**SnPbTe2 (P4/mmm): choosing the strain along [001] under uniaxial stress to obtain a given volume per atom**

The question is at which strain along [001] under uniaxial stress the volume per atom of SnPbTe2 (P4/mmm) reaches 32.7 Å³, to within 0.1 Å³. Calculations with GPAW at the WC level are used to answer it. Calculations are, however, available only at 0, +0.8, +1.6 and +2.4 %, so the answer must be drawn from these settings alone.

At +2.4 %, the calculation yields 32.9 Å³.

It is known that stretching a crystal usually gives it more volume. As the result obtained so far is too high, the search moves accordingly to +1.6 %, where the value is 32.6 Å³.

The result lies within the tolerance, so no further runs are needed.